For AlGa5P6 (Cm), the volume per atom depends on the biaxial strain in the (001) plane. The aim is a volume per atom of 20.925 Å³, within 0.060 Å³. We calculate it with PBEsol in VASP 6.6.1. Only the settings 0, +1.5, +3 and +4.5 % can be computed. Values between them are not available.

The first setting is 0 %. It gives 20.141 Å³. The current value is too low. We recall that stretching a crystal usually gives it more volume. This points to +3 % as the next setting, and the calculation gives 20.895 Å³. The target of 20.925 Å³ is thus met. The search required two runs.